**Dependence of the mean nearest-neighbour distance of CaAl2SnO6 (R32) on pressure**

The target is a mean nearest-neighbour distance of 1.918 Å for CaAl2SnO6 (R32), within 0.002 Å. The corresponding pressure is located by a sequence of CHGNet 0.3.0+D3(BJ) calculations in the chgnet package. The set of settings at which runs are possible is limited to 0, 5, 10 and 15 GPa.

The first run, at 15 GPa, gives 1.906 Å. The current value is too low. It is known that pressure usually brings the atoms closer together. The search therefore moves to 10 GPa, which yields 1.917 Å. This value meets the target of 1.918 Å within the tolerance, and no further run is needed.